**Finding a crystal with a wanted mean nearest-neighbour distance among crystals of space group R-3m**

Using r2SCAN+D3(BJ) in GPAW, we will calculate the mean nearest-neighbour distance of 11 crystals of space group R-3m one by one until we find one at 1.4269 Å, allowing a deviation of 0.0300 Å. We already know the mean atomic mass of all candidates. It is listed below.

```
candidate  mean atomic mass (u)
NaHF2                      15.5
P                          31.0
NaBiS2                     74.0
Bi2Te3                    160.2
LiBiF4                     48.7
Sb2Te2Se                  115.5
Bi2Se3                    131.0
HfTe2                     144.6
GaP                        50.3
NaBiF4                     51.3
Bi2TeSe2                  140.7
```

Earlier results for crystals of space group R-3m show that those with a higher mean atomic mass mostly have a larger mean nearest-neighbour distance. We can use this to guide the choice.

We begin with Sb2Te2Se. Its calculated mean nearest-neighbour distance is 2.9787 Å. The value lies above the target. A crystal with a lower mean atomic mass is therefore next: NaHF2, whose mean atomic mass is 15.5 u. It gives 1.4216 Å. This crystal matches the target, which ends the search after two runs.